The question was which of these 11 crystals that contain zirconium reaches a bulk modulus of 62 GPa, give or take 5 GPa. I worked through them one by one with PET-OMAD-S in UPET 0.3.1.

I already had the mean nearest-neighbour distance of every candidate from previous calculations, listed below.

| candidate | structure | mean nearest-neighbour distance (Å) |
|---|---|---|
| ZrTa2N3 | P-62m | 2.1409 |
| ZrTaV4 | I2_12_12_1 | 2.6225 |
| ZrMoN2 | P-3m1 | 2.2002 |
| BaZrAg2Sb4 | P4mm | 2.9677 |
| Zr2HfNbN4 | P-6m2 | 2.2289 |
| ZrTa2MoSi8 | C222 | 2.5513 |
| ZrMoN2 | P4/mmm | 2.2038 |
| Zr3Ta2MoC6 | P3m1 | 2.2426 |
| ZrTa2C3 | I4/mmm | 2.2181 |
| YZrN2 | R-3m | 2.3144 |
| Zr2VB6 | R-3m | 1.9902 |

The choice was guided by earlier results on crystals that contain zirconium: those with a larger mean nearest-neighbour distance mostly have a lower bulk modulus.

1. For ZrTa2MoSi8, my first calculation, I got 166 GPa.
2. That was too high. I tried BaZrAg2Sb4 next, with a mean nearest-neighbour distance of 2.9677 Å, which is larger, and found 59 GPa.

So this one fits, and I did not need to look further.